Screening crystals that contain chlorine by maximum zone-centre phonon frequency without LO shift

Our task is to find, among 11 crystals that contain chlorine, a crystal with a maximum zone-centre phonon frequency without LO shift of 317.24 cm⁻¹, within 20.00 cm⁻¹. Each candidate gets its own SevenNet-l3i5 calculation in SevenNet.

The table below collects the bulk modulus of each candidate, as earlier calculations give it.

```
candidate	structure	bulk modulus (GPa)
In4PClO4	C2/m	67.2
TaBiN2Cl2	Cmmm	110.3
CsRbClF	P4mm	12.3
Bi4PClO4	C2/m	44.9
HfTiCl6	Fm-3m	43.1
FeBiCl	Pmn2_1	41.9
CuCl	wurtzite	50.7
Sc2Co2N3Cl3	P-6m2	90.2
CsRbHfCl6	F-43m	9.7
Na6Te2ClO8F	Fm-3m	30.1
Sb4PClO4	C2/m	42.5
```

Here the bulk modulus helps us. For crystals that contain chlorine, earlier results show that a higher bulk modulus mostly means a higher maximum zone-centre phonon frequency without LO shift, so we pick candidates accordingly.

The first candidate is Sc2Co2N3Cl3, which gives 722.47 cm⁻¹. That is too high, so we pick a crystal with a lower bulk modulus: Na6Te2ClO8F, at 30.1 GPa, which gives 775.68 cm⁻¹. The rule of thumb fails for Na6Te2ClO8F, whose result moves away from the target. We note that bulk modulus isn't all that counts and keep going. Since we're above the target, we try CsRbHfCl6, with its lower bulk modulus of 9.7 GPa. It gives 317.46 cm⁻¹. That is the one we want, so we stop the search after three runs.